### GaInS2 (P6_3mc) and biaxial strain in the (0001) plane: a step-by-step search for a wanted volume per atom

Our question is at what biaxial strain in the (0001) plane the volume per atom of GaInS2 (P6_3mc) reaches 24.248 Å³, allowing a tolerance of 0.080 Å³. To answer it, we run calculations with PBE+D3(BJ) in VASP 6.6.1. Only -1.5, 0, +1.5 and +3 % are available as settings for the runs, and any answer must be chosen from among them.

We begin with a first run at 0 %, which gives 23.810 Å³. Since the result so far is too low and since stretching a crystal usually gives it more volume, the sensible next step is +3 %. Running it gives 24.772 Å³.

If we draw a straight line through the two most recent results, it meets the target near +1.4 %. We therefore run at +1.5 %, the closest available setting, and get 24.294 Å³. This is close enough to 24.248 Å³ to count as a match, so no further runs are needed. In total we made three runs.